Suppose we need the pressure of AlAs (zinc blende) to be 3.2 GPa, within 0.3 GPa. Calculations with PBEsol in the unnamed code tell us which biaxial strain in the plane normal to [001] achieves this. Calculations are available only at the following settings: -4.9, -4.02, +0.38, +1.21, +1.66 and +4.88 %.

We begin at +0.38 % and obtain −0.3 GPa.

With the result too low, we can rely on a simple physical fact: stretching a crystal lowers the pressure in it. The setting that this suggests next is −4.02 %, and it gives 3.3 GPa.

The result lies within the tolerance of the target value, so no further runs are needed.